The aim is a density of 6.019 g/cm³ (tolerance 0.009 g/cm³) for MgAg (CsCl type), to be reached by varying the biaxial strain in the (110) plane. Calculations use PBEsol in VASP. Calculations are available only at 0, +0.8, +1.6 and +2.4 %.

A first calculation at 0 % returns 6.202 g/cm³.
+1.6 % is chosen next because the value is too high and stretching a crystal usually lowers its density. This run gives 6.075 g/cm³.
From a straight line through the last two runs, the target lies near +2.31 %. Running at the nearest setting, +2.4 %, yields 6.015 g/cm³.
The search is complete after three runs, since this value matches the target within the tolerance.